**Finding a crystal with a chosen mean nearest-neighbour distance among crystals of space group Cmmm**

Out of 13 crystals of space group Cmmm, I looked for one with a mean nearest-neighbour distance of 2.224 Å, within 0.020 Å. Each candidate was calculated in turn using PBEsol in VASP 6.6.1. The mean atomic mass of each candidate is already known and is listed in the table below.

| candidate | mean atomic mass (u) |
|---|---|
| Al4CoNiRu2 | 53.46 |
| Ta2S5 | 74.60 |
| NbPF | 47.63 |
| Y2ScAlN4 | 38.22 |
| MnNi5Pt2 | 92.32 |
| Al3Fe4Ni | 45.38 |
| ScNi2Pt3 | 124.60 |
| Al6Ni5Cu | 43.24 |
| Al3Sn | 49.91 |
| VAsF | 48.29 |
| Al4RuMo | 50.82 |
| Sr3HfTi2O9 | 45.41 |
| SrCaZr2O6 | 40.61 |

Previous results indicate that, for crystals of space group Cmmm, those with a higher mean atomic mass tend to have a larger mean nearest-neighbour distance as well. I used this to select the candidates. For the first candidate, Al4RuMo, the mean nearest-neighbour distance is 2.624 Å. Since the result is too high, I moved to Y2ScAlN4, whose mean atomic mass is lower at 38.22 u, and this gives 2.222 Å. This is within the tolerance, so this crystal is the one that was being looked for.